The task is to find the share of S replaced by Se at which Al2CdS4 (spinel) has a mean nearest-neighbour distance of 2.5412 Å, within 0.0070 Å. I use PET-MAD-S 1.6 in UPET for the calculations. Keep in mind that the calculations cover just 0, 37.5, 62.5, 87.5 and 100 %. Values in between were not computed.

At 62.5 %, the first result is 2.4987 Å.

The value is below the target. With a single run I cannot tell the direction, so I try 100 % next and get 2.5806 Å.

According to a linear estimate from the last two runs, about 82 % should hit the target. The nearest available choice is 87.5 %. It yields 2.5392 Å.

That is close enough to 2.5412 Å, and the search ends.